## Dependence of the band gap of Sc2InN3 (P-3m1) on strain along [0001] under uniaxial stress

For Sc2InN3 (P-3m1), the strain along [0001] under uniaxial stress is varied until the band gap is within 0.009 eV of 1.402 eV. All runs use r2SCAN in the unnamed code. Runs exist for -2, -1, 0, +1 and +2 % only. Other settings are not covered.

A first calculation at +1 % gives 1.354 eV. The value is below the target, and the direction of change is not yet known. A second run at +2 % gives 1.300 eV. The last two runs, joined by a straight line, give an estimate of +0.1 %. At 0 %, the nearest setting available, the result is 1.406 eV. The result matches 1.402 eV within the tolerance. The search ends after three runs.